# Finding the biaxial strain in the (0001) plane that gives TiSiC2 (R3m) the wanted maximum zone-centre phonon frequency without LO shift

The question addressed here is at which biaxial strain in the (0001) plane the maximum zone-centre phonon frequency without LO shift of TiSiC2 (R3m) reaches 744.9 cm⁻¹, within 2.0 cm⁻¹, and calculations with VASP 6.6.1 at the PBEsol level are used to answer it. Calculations are available only at -2, -1, 0, +1 and +2 %, so the answer has to be drawn from these settings.

Starting at −2 %, one obtains 769.8 cm⁻¹. A value that is too high at the very end of the range leaves only the settings on one side to be tried, and the search accordingly moved to 0 %, where the result was 752.8 cm⁻¹.

Drawing a straight line through the last two points suggests roughly +0.9 %, so the run is made at the nearest setting, +1 %, which yields 745.5 cm⁻¹. As this result falls within the tolerance around the target of 744.9 cm⁻¹, the search stopped at this point.

All of the runs mentioned in this section appear in the table below, listed in the order they were performed.

```
strain (%)  max. phonon at Γ, no LO shift (cm⁻¹)
−2                                         769.8
0                                          752.8
1                                          745.5
```